The mean nearest-neighbour distance of BN (P-6m2) should come to 1.421 Å, within 0.002 Å. Runs with r2SCAN+rVV10 in VASP 6.6.1 search for the biaxial strain in the (0001) plane that gives it. We can run at -2.4, -1.6, -0.8 and 0 % only.

The first run, at 0 %, gives 1.445 Å. The value so far is too high. Since stretching a crystal usually moves its atoms apart, the next run uses −1.6 %, which gives 1.421 Å. With this result inside the tolerance, the search is complete.